# Steering NbN (I4_1md) towards a target in-plane stress through the biaxial strain in the (001) plane

Our target is an in-plane stress of 18.80 GPa for NbN (I4_1md), within 2.00 GPa, and the setting to vary is the biaxial strain in the (001) plane. Each run is an r2SCAN calculation in VASP. The choice is limited, as the calculations can be carried out only at -2.4, -1.2, +1.2 and +2.4 %.

We begin at -1.2 %, which yields -10.23 GPa. Because more stretching needs more tensile stress, a value that is too low points towards +2.4 %. Running that setting yields 17.56 GPa. That lies within the tolerance, and no further runs are needed.